Which of 14 single layers that contain chlorine has an ionisation energy of 8.98 eV, within 0.20 eV? Candidates were calculated one after another with HSE06@PBE in GPAW 26.7.0. All calculations were performed on structures relaxed beforehand with PBEsol.

As a starting point, the following table gives the band gap of each candidate from earlier calculations.

```
candidate  band gap (eV)
ZnPbCl6            3.023
ZnSiCl6            5.362
NaNbCl6            3.997
ZnSnCl6            4.543
In4Br3Cl           2.776
YClO               6.731
ZrSnN2Cl2          2.639
Zr3Cl2F4           1.938
MgCl2              7.494
HgGeCl6            3.798
PbCl2              3.959
LiBiCl4            3.837
LuYCl6             6.827
NbAgCl6            3.021
```

In earlier results for single layers that contain chlorine, those with a larger band gap were mostly found to have a higher ionisation energy, and the candidates were selected accordingly.

The first candidate, HgGeCl6, gives an ionisation energy of 8.42 eV. The result falls short of the target. Moving to a larger band gap, we calculated ZnSnCl6 (4.543 eV) and obtained 8.95 eV. The target is reached for ZnSnCl6, at 8.95 eV, after two runs in total.